### Finding the biaxial strain in the (010) plane that gives IrRuO4 (Cmmm) a chosen density

Suppose we need the density of IrRuO4 (Cmmm) to be 9.59 g/cm³, within 0.02 g/cm³. We find the biaxial strain in the (010) plane that achieves this by calculating with PBEsol in VASP 6.6.1 at one setting after another. Keep in mind that the search is limited to the settings -2.4, -1.6, -0.8 and 0 %, because runs can only be carried out at these.

Our first calculation is at 0 %. The result is 9.47 g/cm³. The result so far is too low. Since stretching a crystal usually lowers its density, the next setting should lie on the side that corrects this, so we ran -1.6 %, which gave 9.69 g/cm³. From a linear estimate based on the last two runs, about -0.87 % should reach the target. The closest setting available is -0.8 %, giving 9.58 g/cm³. The value is within the tolerance, which completes the search after three runs.